Finding the pressure for a target volume per atom in InTe (rock salt)

For InTe (rock salt), the pressure is varied until the volume per atom reaches 28.4 Å³, within 0.2 Å³. Each value comes from PBE in VASP. Settings available for runs: 0, 1.5, 3, 4.5 and 6 GPa. Intermediate values are not covered.

We start at 6 GPa and obtain 27.7 Å³. The value so far is too low. Since pressure lowers the volume per atom, the next setting is 4.5 GPa, which gives 28.4 Å³. This matches the target of 28.4 Å³ within tolerance. The search stops after two runs.